For LiNbO2 (P6_3/mmc), we look for the pressure that brings the density to 5.740 g/cm³, within 0.008 g/cm³. The runs are done with PBE+SOC in the unnamed plane-wave code. Runs can only be done at 0, 1.5, 3 and 4.5 GPa. Nothing in between is available.

Starting at 4.5 GPa, the calculation returns 5.794 g/cm³. We know that pressure raises the density. With the value so far too high, the next setting to try is 3 GPa. It gives 5.741 g/cm³. This lies within the tolerance, and the search ends.